**Selection from crystals of space group F-43m by formation energy**

Candidates: 15 crystals of space group F-43m. Target: a formation energy of -1.39 eV/atom, within 0.08 eV/atom. Method PBE+U, code VASP 6.6.1, one candidate per run.

For all candidates, the mean atomic mass is known beforehand:

```
candidate     mean atomic mass (u)
La5Gd3Ir2Pb2                   164
Eu4PdSn                        139
ZnCr4CoO8                       33
Gd4MgRh                        126
CaMnCo4O8                       33
Eu4ErAl18Rh6                    65
Eu4MgPt                        138
Mn4ZnAlO8                       31
Ni4GeSnO8                       40
MnZnCo4O8                       35
Gd4AlCo                        119
EuEr4Rh6Sn18                   123
MgCr4CoO8                       30
Eu4MgNi                        115
Eu4AlTl                        140
```

For crystals of space group F-43m, previous results link a higher mean atomic mass to a higher formation energy in most cases, which informs the next choice. The search starts with Mn4ZnAlO8, which gives -2.15 eV/atom. The result falls short of the target. Next is a crystal with a higher mean atomic mass, Eu4ErAl18Rh6 (65 u), which gives -0.39 eV/atom. A linear estimate from the last two results gives a mean atomic mass of about 46 u. The closest remaining candidate is Ni4GeSnO8 (40 u), which yields -1.62 eV/atom. The search ended without a match. The wanted crystal should have a mean atomic mass between 40 u and 65 u. None of the untried candidates lies in this interval. Closest: Ni4GeSnO8, with -1.62 eV/atom.